## Selecting from crystals that contain aluminium by elastic constant C12

Which of 14 crystals that contain aluminium has an elastic constant C12 of 66 GPa, within 4 GPa? The elastic constant C12 is calculated for one candidate at a time with PET-OMAD-S in UPET 0.3.1.

Earlier calculations give the following values of volume per atom for the candidates.

```
candidate,volume per atom (Å³)
Al6RhIr (P-6m2),14.3
AlCu2Ag2 (I4mm),14.1
Al2GaP3 (P3m1),20.3
Nb3Al2W3 (R32),16.1
Al3Pt2 (P-3m1),15.9
YScAl2P4 (R-3m),18.0
Sc2AlIn2N5 (R-3m),11.1
Al2AgPd (Heusler),14.9
Al2GaAs2P (I-4m2),22.0
Al2HgTe4 (P-42m),31.6
ScAl (CsCl type),18.7
Al2TeS2 (I4_1md),24.9
Al4Sb3As (I-42m),27.4
Al4CuRh (P4/mmm),16.2
```

Earlier results for crystals that contain aluminium show that those with a larger volume per atom mostly have a lower elastic constant C12. This guides the choice of candidates.

The search begins with Sc2AlIn2N5, which gives 128 GPa.

Since the result is too high, the next candidate has a larger volume per atom. ScAl, with 18.7 Å³, gives 65 GPa.

This is the crystal that was looked for, and the search ends here.